Which share of Au replaced by Ag gives AuPt (P4/mmm) a volume per atom of 16.70 Å³, within 0.01 Å³? Each run is a PET-OMat-S calculation in UPET. Runs are limited to 0, 16.7, 66.7, 83.3 and 100 %.

Run 1 at 16.7 % yields 16.67 Å³.

Below target. To find the direction, a second run at 0 %: 16.70 Å³.

That is near enough to 16.70 Å³, so the search ends after two runs.